Which of 12 crystals that contain nitrogen has a density of 8.0 g/cm³, within a tolerance of 0.3 g/cm³? To answer this, the density is computed for each candidate in turn with MACE-MPA-0 in MACE.

The following table lists the candidates together with their mean atomic mass, which is already known.

\begin{tabular}{lrr}
\hline
candidate & structure & mean atomic mass (u) \\
\hline
NbV5C3N3 & P3m1 & 35.47 \\
Zr2N2O & I4/mmm & 45.29 \\
Mn2N & P-31m & 41.29 \\
AlGa7P6N2 & R3m & 45.56 \\
ZrSi5N8 & R-3m & 24.55 \\
ZrHfVN3 & Imm2 & 60.45 \\
Mn6Zn2CN & P4/mmm & 48.64 \\
Ta5CN4 & R-3m & 97.28 \\
NbCrWN3 & P3m1 & 61.79 \\
Nb3InN4 & Pm-3m & 56.20 \\
Zr2N & Pnnm & 65.48 \\
Ga2PN & P-4m2 & 46.11 \\
\hline
\end{tabular}

Earlier results for crystals that contain nitrogen show that those with a higher mean atomic mass mostly have a higher density, and this tendency guides the choice of candidates.

The initial candidate, Mn6Zn2CN, gives a value of 7.1 g/cm³. As the result is too low, Nb3InN4 is chosen next, its mean atomic mass of 56.20 u being higher. It produces 8.1 g/cm³. This crystal is therefore the one sought, and the search concludes.